**Fermi velocity among crystals that contain sodium**

Our aim was to find a candidate among 12 crystals that contain sodium with a Fermi velocity within 0.40 ×10⁵ m/s of 3.15 ×10⁵ m/s. The calculations were done one crystal at a time in FLEUR with PBE. Before these calculations, the crystal structures had been relaxed with PBEsol.

We already have the mean atomic mass for all candidates. It is given in the following table.

| candidate | mean atomic mass (u) |
|---|---|
| NaRhO2 (R-3m) | 39 |
| NaPd (Fd-3m) | 65 |
| NaAs (P4/mmm) | 49 |
| NaNdMgHg (F-43m) | 98 |
| NaNiO2 (R-3m) | 28 |
| NaVS2 (R-3m) | 35 |
| NaPb (P4/mmm) | 115 |
| NaIn (Fd-3m) | 69 |
| NaTiS2 (R-3m) | 34 |
| NaCd (Pmmn) | 68 |
| NaAu (Fd-3m) | 110 |
| NaInPtPb (F-43m) | 135 |

Previous results for crystals that contain sodium suggest that the mean atomic mass and the Fermi velocity tend to rise together: a higher mean atomic mass mostly means a higher Fermi velocity. We let this guide our choice.

First we calculated NaAs: 11.07 ×10⁵ m/s. The result is too high. NaNiO2, with a mean atomic mass of 28 u, is a candidate with a lower mean atomic mass, and it gives 1.37 ×10⁵ m/s. Following a straight line through the last two points, the target should be at a mean atomic mass of roughly 32 u. NaTiS2 (34 u) is the closest remaining candidate, and it gives 3.16 ×10⁵ m/s. Since this is within the tolerance of the target, we can stop here.